Searching among crystals of three elements for a given maximum zone-centre phonon frequency without LO shift

Which of 11 crystals of three elements has a maximum zone-centre phonon frequency without LO shift of 606.05 cm⁻¹, to within 20.00 cm⁻¹? The maximum zone-centre phonon frequency without LO shift is calculated with PBE in Quantum ESPRESSO 7.5, one candidate at a time. Earlier calculations have provided the mean nearest-neighbour distance for every candidate. These are collected in the following table.

```
candidate     structure  mean nearest-neighbour distance (Å)
Al2CuRh         Heusler                                 2.60
TiNiSi     half-Heusler                                 2.41
ZnCO3              R-3c                                 1.47
ZrRu3C            Pm-3m                                 2.21
Mg3ZnN            Pm-3m                                 2.32
Ga3AlN4            P3m1                                 1.94
RbNaF2             R-3m                                 2.55
AlInO3               Cc                                 1.84
Sc2CdO4          spinel                                 2.14
InAlN2              R3m                                 1.97
Sc2AlN3            Immm                                 2.14
```

In earlier results for crystals of three elements, those with a larger mean nearest-neighbour distance have mostly had a lower maximum zone-centre phonon frequency without LO shift, so we choose candidates with this in mind.

For the first candidate, InAlN2, we obtain a maximum zone-centre phonon frequency without LO shift of 698.66 cm⁻¹.

To bring the value down, we move to Sc2CdO4, whose mean nearest-neighbour distance of 2.14 Å is larger. Its result is 609.96 cm⁻¹.

This is the crystal we were looking for, so the search ends here.